The aim is to establish the pressure for which the mean nearest-neighbour distance of Sn3N4 (Fd-3m) lies within 0.0020 Å of 2.0858 Å. To this end, runs at several settings were made with LDA in CP2K. Calculations can be performed only at the following settings: 0, 3, 6, 9 and 12 GPa.

A first calculation at 0 GPa yields 2.0978 Å. At this stage the result is too high. It is known that pressure usually brings the atoms closer together, and the search therefore moves to 6 GPa, where the value is 2.0741 Å.

A linear estimate from the last two results places the target near 3.0 GPa. The run is therefore made at 3 GPa, the closest setting available, and yields 2.0854 Å. The deviation from the target is within the tolerance, and the search ends here.